Finding the strain along [010] under uniaxial stress that gives Nb2PtIrMo4 (Pm) a chosen volume per atom

r2SCAN calculations in the unnamed plane-wave code are used to find the strain along [010] under uniaxial stress at which the volume per atom of Nb2PtIrMo4 (Pm) equals 15.93 Å³ to within 0.01 Å³. Runs are available at -1.6, -0.8, 0, +0.8 and +1.6 % and at no other settings.

The first run, at 0 %, gives 16.00 Å³. The value obtained so far is too high. Since stretching a crystal usually gives it more volume, the next run uses −0.8 %, which gives 15.93 Å³. The result is close enough to the target of 15.93 Å³, and no further runs are needed.